## Finding the share of Nd replaced by La that gives NdS (rock salt) a chosen density

This example asks at which share of Nd replaced by La the density of NdS (rock salt) equals 5.951 g/cm³, to within 0.030 g/cm³. We answer it by calculations in MACE with MACE-MPA-0. Calculations are available only at the following settings: 0, 25, 50 and 100 %.

A first run at 25 % yields 6.001 g/cm³. The value is too high. Since one run cannot tell us in which direction to move, we try a second setting, 50 %, and obtain 5.860 g/cm³. The search ends without a matching setting. Between 25 % and 50 %, which lie next to each other, the result passes through 5.951 g/cm³, but neither of them comes within the tolerance. Of the two, 25 % is closer, with 6.001 g/cm³. Interpolating linearly, the target would be reached at about 34 %.